# Screening crystals of space group C2/m for a given Debye temperature

Among 9 crystals of space group C2/m, a crystal with a Debye temperature of 162.19 K is sought, with a tolerance of 20.00 K. Each candidate is calculated in turn, using PET-OMat-S in UPET 0.3.1. Each candidate's mean atomic mass is already available. The values are given below.

<table>
<tr><th>candidate</th><th>mean atomic mass (u)</th></tr>
<tr><td>CsLi2AuS2</td><td>68</td></tr>
<tr><td>K2BiSbTe4</td><td>115</td></tr>
<tr><td>TaNb4N5</td><td>62</td></tr>
<tr><td>CrMo3N2</td><td>61</td></tr>
<tr><td>Mn3Ga2Fe3</td><td>59</td></tr>
<tr><td>AlIn2Cu3O6</td><td>45</td></tr>
<tr><td>Sc4AlGaN6</td><td>30</td></tr>
<tr><td>FeNi4Pd2</td><td>72</td></tr>
<tr><td>Nb4AlN5</td><td>47</td></tr>
</table>

For crystals of space group C2/m, earlier results link mean atomic mass and Debye temperature. Those with a higher mean atomic mass mostly have a lower Debye temperature. This relation guides the choice. Beginning with Mn3Ga2Fe3, the calculated Debye temperature is 400.40 K. The result is above the target. The next candidate, FeNi4Pd2, has a higher mean atomic mass of 72 u and gives 404.21 K. The result for FeNi4Pd2 runs against the expected trend. Thus the mean atomic mass is not the only factor. Since the result lies above the target, a crystal with a higher mean atomic mass is taken next: K2BiSbTe4, at 115 u, which gives 167.31 K. This crystal is therefore the one that was sought.